We search 10 films with (11-20) faces that contain arsenic for an ionisation energy of 5.05 eV, allowing a deviation of 0.03 eV. The calculations, one candidate at a time, use PBE in VASP 6.6.1.

Earlier calculations already give the mean nearest-neighbour distance for each candidate, as listed in the following table.

| candidate | crystal structure | film | mean nearest-neighbour distance (Å) |
|---|---|---|---|
| Al2SbAs(11-20) | R3m | 6.3 Å | 2.5255 |
| Ga5Sb3As2(11-20) | R3m | 6.4 Å | 2.5818 |
| AlGa2As2P(11-20) | P3m1 | 6.0 Å | 2.4171 |
| AlIn2AsP2(11-20) | P3m1 | 8.3 Å | 2.4755 |
| Al2Ga3As4P(11-20) | R3m | 6.0 Å | 2.4388 |
| Al2AsP(11-20) | P3m1 | 4.0 Å | 2.3402 |
| Ga2In3As3P2(11-20) | R3m | 6.3 Å | 2.4942 |
| AlGaBiAs(11-20) | R3m | 10.8 Å | 2.5548 |
| Al3Ga2As2P3(11-20) | R3m | 5.9 Å | 2.3907 |
| AlIn4As4P(11-20) | R3m | 4.3 Å | 2.5364 |

For films with (11-20) faces that contain arsenic, earlier results suggest that a larger mean nearest-neighbour distance mostly goes with a lower ionisation energy. This trend helps us decide which candidate to try next. As a first candidate we take Al3Ga2As2P3(11-20), which gives 5.44 eV. The result lies above the target. Following the rule of thumb, we pick a crystal whose mean nearest-neighbour distance is larger, namely AlIn2AsP2(11-20) (2.4755 Å), and obtain 5.30 eV. Since we are above the target, the next candidate should have a larger mean nearest-neighbour distance. We choose Al2SbAs(11-20), whose mean nearest-neighbour distance is 2.5255 Å, and get 5.06 eV. The search among the crystals is complete, since this one meets the target of 5.05 eV.